Finding a crystal with a required minimum direct gap among crystals that contain silicon

We wish to identify which of 9 crystals that contain silicon comes within 0.06 eV of a minimum direct gap of 3.15 eV. Each candidate is calculated separately in GPAW with PBE+D3(BJ). These calculations start from crystal structures that had been relaxed with PBE.

To guide the search we use the mean atomic mass, which is known for each candidate and shown in the following table.

| candidate | structure | mean atomic mass (u) |
|---|---|---|
| Si2SnO6 | C222 | 30.10 |
| MgSiN2 | Pna2_1 | 20.10 |
| SiSnC2 | P6_3mc | 42.70 |
| SiO2 | C222_1 | 20.03 |
| SiGeO4 | P-3m1 | 27.45 |
| Si2CN4 | Aea2 | 17.74 |
| SnSiO4 | Cc | 35.13 |
| SiGeN2O | Cm | 28.95 |
| ZnSiO3 | R32 | 28.29 |

It helps to know a trend seen in earlier results for crystals that contain silicon: a higher mean atomic mass usually comes with a smaller minimum direct gap. We rely on this trend when picking candidates.

A first calculation is made for SiSnC2. The result is 2.07 eV.

Because this is too low, the next run is for Si2SnO6, a crystal with a lower mean atomic mass (30.10 u). It yields 3.19 eV.

With this result we have found the crystal we were looking for, and no further candidates need to be examined.